The question is which of 10 crystals of space group Pc has an effective hole mass of 0.28 mₑ, within 0.06 mₑ. The effective hole mass is calculated for one candidate at a time with r2SCAN in GPAW.

The table below lists the band gap of each candidate, as known from earlier calculations.

| candidate | band gap (eV) |
|---|---|
| AlIn3N4 | 0.80 |
| Mg2SiGeN4 | 4.12 |
| HfTiS4 | 0.58 |
| Zn2SiSnN4 | 2.01 |
| Zn2GeSnN4 | 1.32 |
| ZnCd2WN4 | 1.76 |
| Zn2SiGeSb4 | 0.32 |
| ZrHfSe4 | 1.00 |
| ScTaO4 | 3.47 |
| ZnCd3Se4 | 1.17 |

Earlier results show that, for crystals of space group Pc, those with a larger band gap mostly have a larger effective hole mass. The choice of candidates follows this.

Starting with Zn2SiSnN4, the calculated effective hole mass is 0.92 mₑ. This is too high. Going to a smaller band gap leads to Zn2GeSnN4, at 1.32 eV, which gives 0.38 mₑ. A linear estimate based on the last two results points to a band gap of around 1.19 eV. I took ZnCd3Se4, whose band gap of 1.17 eV is closest, and got 0.28 mₑ. That is within tolerance, so this crystal is the answer to the search.